Which of the films that contain magnesium has the wanted surface energy

The task: find, among 11 films that contain magnesium, a crystal whose surface energy equals 0.42 J/m² to within 0.07 J/m². PBEsol calculations in Quantum ESPRESSO handle one candidate at a time.

The table below lists the mean nearest-neighbour distance for each candidate, taken from earlier calculations.

| candidate | crystal structure | film | mean nearest-neighbour distance (Å) |
|---|---|---|---|
| SrMg2Bi2(11-20) | P-3m1 | 4.8 Å | 2.968 |
| MgSe(110) | zinc blende | 10.5 Å | 2.528 |
| MgZnO2(11-20) | R-3m | 4.5 Å | 2.006 |
| MgAl2(0001) | CdI2 type | 21.5 Å | 2.901 |
| MgZn3O4(100) | Imm2 | 8.6 Å | 1.944 |
| Mg3Br4F2(100) | I4/mmm | 7.7 Å | 2.256 |
| Mg4ZnO5(100) | C2/m | 8.6 Å | 1.964 |
| MgHg2SeS2(11-20) | P3m1 | 4.2 Å | 2.388 |
| MgPb2(11-20) | P-6m2 | 6.9 Å | 3.092 |
| MgSiN2(100) | Pna2_1 | 13.2 Å | 1.791 |
| MgGeN2(11-20) | R3m | 6.4 Å | 1.848 |

For films that contain magnesium, earlier results link a larger mean nearest-neighbour distance mostly to a lower surface energy. We pick candidates with this in mind.

MgSe(110) comes first. Its surface energy is 0.51 J/m². Too high, so we turn to a larger mean nearest-neighbour distance and pick MgAl2(0001) (2.901 Å). The result is 1.06 J/m². MgAl2(0001) goes against the rule of thumb and moves away from the target. The mean nearest-neighbour distance alone does not decide, and we go on. Since the value is too high, we choose MgPb2(11-20), with a larger mean nearest-neighbour distance of 3.092 Å, and obtain 0.45 J/m². That matches the target 0.42 J/m² within the tolerance, and the search stops at this crystal after three runs.